Search of crystals of space group C2/m that contain oxygen for a wanted band gap

Among 15 crystals of space group C2/m that contain oxygen, which one reaches a band gap of 1.0 eV, within 0.2 eV? Candidates are calculated one by one with SCAN in VASP. The crystal structures had been relaxed with PBEsol before these calculations.

The mean atomic mass is already known for every candidate, as listed below.

| candidate | mean atomic mass (u) |
|---|---|
| MgAs2O6 | 30.02 |
| HfTi3O8 | 37.51 |
| NaAgO2 | 40.71 |
| GaInO3 | 46.51 |
| Mg4ZnO5 | 24.26 |
| LaMg2TaO6 | 46.45 |
| NbMo3O8 | 42.40 |
| MgSiO3 | 20.08 |
| Ti3VO8 | 26.88 |
| Hf3VO8 | 59.53 |
| Si3GeO8 | 23.74 |
| ScInO3 | 41.55 |
| Al2O3 | 20.39 |
| CdSnO3 | 55.82 |
| Zn2GeSnO6 | 41.81 |

Going by earlier results for crystals of space group C2/m that contain oxygen, those with a higher mean atomic mass mostly have a smaller band gap. This guides which one to try. For Mg4ZnO5, the first candidate, the calculation gives 4.2 eV. With the last result too high, LaMg2TaO6 follows (mean atomic mass 46.45 u, which is higher), and it gives 3.6 eV. That is too high, so a crystal with a higher mean atomic mass comes next: CdSnO3, whose mean atomic mass is 55.82 u. It gives 0.9 eV. Close enough: this is the crystal that was wanted.